The aim is to find the biaxial strain in the (100) plane at which the minimum direct gap of In2Si2O7 (C2/m) reaches 3.24 eV, within 0.01 eV. Calculations with r2SCAN in VASP 6.6.1 are used to answer this. Before these calculations, all structures had been relaxed using PBE. Because the runs were restricted to 0, +0.75, +1.5 and +2.25 %, intermediate settings are not considered here.

At +1.5 %, the initial calculation yields 3.15 eV. With the result below the target and no direction yet known, a second run at +2.25 % is needed. It gives 3.05 eV. From a straight line through the latest two points, the target is expected at about +0.82 %. The next run therefore uses +0.75 %, the closest available setting, and yields 3.24 eV. The result is close enough to the target value of 3.24 eV, so the search ends after three runs.